**Screening of crystals that contain copper for a set density**

PBEsol calculations in VASP 6.6.1 are run one candidate at a time to find which of 9 crystals that contain copper has a density of 11.65 g/cm³, within 0.30 g/cm³. Each candidate's mean atomic mass is known beforehand and shown in the table below.

```
candidate    structure  mean atomic mass (u)
CoCu2Au3Sn6      P-3m1                   124
CuRh            P4/mmm                    83
ZrAlCu            Imma                    61
Ni4Cu5Pt        P4/mmm                    75
CuRu3           P4/mmm                    92
Na2LiCuSe2       P-6m2                    46
KMnCuN2          P-4m2                    37
Cu2PbO3           Cmmm                    64
In2Cu2Au          P3m1                   111
```

For crystals that contain copper, earlier results indicate that the density is mostly higher where the mean atomic mass is higher, which informs the choice of candidate.

First, Cu2PbO3 is calculated, giving 7.84 g/cm³. Since the result is too low, CuRu3 is chosen for its higher mean atomic mass (92 u). It gives 11.74 g/cm³. With the target of 11.65 g/cm³ met within the tolerance, this crystal is the one that was looked for.